# Zr2HfNbN4 (R3m): which strain along [0001] under uniaxial stress gave the uniaxial stress we were after

What we set out to find was the strain along [0001] under uniaxial stress that brought the uniaxial stress of Zr2HfNbN4 (R3m) to -2.3 GPa within 0.5 GPa, using PBEsol calculations in VASP. Only the settings -1.5, -0.75, +0.75 and +1.5 % are admissible for the calculations.

Our first try was at +1.5 %, which came out at 4.7 GPa. At this point the value was too high. We knew that more stretching needs more tensile stress, so we moved to -0.75 %, which gave -2.4 GPa. This was close enough to -2.3 GPa, so no further runs were needed. By interpolation between the runs, the setting for exactly -2.3 GPa was about -0.718 %.